Which strain along [1-100] under uniaxial stress brings the density of WN (WC type) to 15.547 g/cm³ within 0.010 g/cm³? Runs with PBE in VASP answer this. The search is limited to 0, +1.2, +2.4 and +3.6 %. Runs at other settings are not possible.

Starting at 0 % yields 15.834 g/cm³. The value so far is too high. Since stretching a crystal usually lowers its density, the next setting is +1.2 %. It gives 15.735 g/cm³. A straight line through the last two points gives about +3.5 %. The nearest available setting is +3.6 %. It yields 15.542 g/cm³. That is close enough to 15.547 g/cm³. The search stops after three runs.